A crystal with a band gap of 2.680 eV, to within 0.200 eV, is to be found among 10 sheets that contain nitrogen. Each candidate is calculated in turn with LDA in CP2K.

For each candidate, the mean nearest-neighbour distance had already been calculated. These values are collected in the table below.

```
candidate,form,mean nearest-neighbour distance (Å)
Ga3As2N,single layer,2.00
B4P3N,single layer,1.63
InPN2,"parallel, N over In",1.79
TiIN,single layer,2.25
AlBN2,single layer,1.52
NiBBiN,single layer,1.86
BN,5 layers,1.44
Ga3Sb2N,single layer,2.07
ZrTiTe2N,3 layers,2.46
Ti2BrN2Cl,single layer,2.15
```

In the earlier results for sheets that contain nitrogen, the band gap was mostly smaller for crystals whose mean nearest-neighbour distance is larger. This trend guided the order in which candidates were examined.

TiIN is calculated first. A band gap of 0.000 eV is obtained. The last value lies below the target. Moving to a smaller mean nearest-neighbour distance, InPN2 (1.79 Å) is calculated, and 0.000 eV is obtained. With the result too low, BN is taken next, as its mean nearest-neighbour distance of 1.44 Å is smaller. It gives 4.276 eV. A straight line through the last two results puts the target at a mean nearest-neighbour distance of about 1.57 Å. Of the remaining candidates, AlBN2 comes closest with 1.52 Å, and it gives 4.087 eV. A crystal with a larger mean nearest-neighbour distance is required, as the last value is too high. B4P3N, whose mean nearest-neighbour distance is 1.63 Å, yields 1.453 eV. The search is concluded without a match. From the results obtained and the rule used to guide the search, the wanted crystal is expected to have a mean nearest-neighbour distance between 1.52 Å and 1.63 Å, but none of the untried candidates falls within this interval. The closest value found was that of B4P3N, 1.453 eV.